## Finding the biaxial strain in the (100) plane that gives TiO2 (Pnma) a chosen band gap

The aim here is to find the biaxial strain in the (100) plane at which the band gap of TiO2 (Pnma) comes to 4.012 eV, within 0.008 eV. Each step is a G0W0@r2SCAN calculation run in VASP. We take the structures as relaxed with HSE06, a separate method from the one behind the tabulated values. Calculations are available only at -1, 0, +1 and +2 %, so the answer has to be one of these settings.

We begin at 0 % and obtain 4.121 eV. The value is above the target. With only one point we cannot tell the direction, so we try −1 % as well, which gives 4.181 eV.

From a straight line through the two latest points, the target should lie at roughly +1.8 %. A run at +2 %, the nearest setting to this, yields 4.012 eV. The result is therefore acceptable and no further runs are needed.